## Searching among films with (100) faces that contain palladium for a target surface energy

Which of 10 films with (100) faces that contain palladium has a surface energy of 1.378 J/m², within 0.020 J/m², is settled here by calculating the candidates one after another with EAM in LAMMPS. For each candidate, the mean nearest-neighbour distance is already known from earlier calculations and is given in the following table.

| candidate | crystal structure | film | mean nearest-neighbour distance (Å) |
|---|---|---|---|
| Ag2Pd(100) | C2/m | 8.5 Å | 2.75 |
| MgPd2Pt5(100) | I4/mmm | 7.8 Å | 2.69 |
| FeNi4Pd2(100) | C2/m | 4.2 Å | 2.50 |
| Ag3Pd(100) | I4/mmm | 4.1 Å | 2.75 |
| Pd3Pt2(100) | C2/m | 12.1 Å | 2.68 |
| TiAgPd2(100) | Pmmn | 9.2 Å | 2.77 |
| FeCoPd(100) | I4mm | 4.2 Å | 2.47 |
| TaPd3(100) | I4/mmm | 5.9 Å | 2.68 |
| AgPd3(100) | I4/mmm | 5.8 Å | 2.72 |
| FeNi2Pd2Pt(100) | C2 | 4.3 Å | 2.53 |

Among films with (100) faces that contain palladium, a larger mean nearest-neighbour distance has mostly gone with a lower surface energy in earlier results, and the choice of candidates follows this. For Pd3Pt2(100), the first candidate, the surface energy comes out as 1.987 J/m². To bring the value down, the next candidate is Ag2Pd(100), whose mean nearest-neighbour distance is larger at 2.75 Å. The result is 1.390 J/m². This crystal is therefore the one that was sought.